This search determined the share of Ga replaced by Al at which the formation energy of Ga5In3As8 (Amm2) equalled -0.264 eV/atom within 0.004 eV/atom, using LDA in Quantum ESPRESSO 7.5. The available settings were limited to 0, 20, 60, 80 and 100 %, and no runs were made at other values.

At 80 %, the starting point, the result was -0.337 eV/atom. The value lay below the target. Since a single run gave no direction, a second was made at 100 %, giving -0.358 eV/atom. That step had been in the wrong direction, and the search turned to 60 %, where the result was -0.316 eV/atom.

The change was in the right direction but too small. A run further along, at 0 %, gave -0.255 eV/atom. With the target between the values found at 0 % and 60 %, a run at 20 %, within that range, followed and gave -0.275 eV/atom. Neither 0 % nor 20 % gave a result within the tolerance, although the two settings were neighbours and their results enclosed the target of -0.264 eV/atom. Of the two, 0 % was closer, with -0.255 eV/atom. The target would have been reached at about 9 % on a straight line between them.